Locating the share of Ge replaced by C at which SiGe (Cmc2_1) attains a prescribed volume per atom

We ask what share of Ge replaced by C brings the volume per atom of SiGe (Cmc2_1) to 14.2 Å³, allowing a deviation of 0.4 Å³. The answer is sought through calculations with PBEsol in GPAW. The calculations, however, can be carried out only at the settings 0, 16.7, 66.7, 75 and 100 %, and the answer must therefore be sought among these values.

We begin at 75 %, where the calculation gives 13.3 Å³. The value so far lies below the target, but one run alone does not reveal the direction in which to move, so a second is made at 66.7 %, giving 14.3 Å³.

With this value inside the tolerance, the search comes to an end. If one interpolates between the runs, the value of exactly 14.2 Å³ corresponds to about 67.53 %.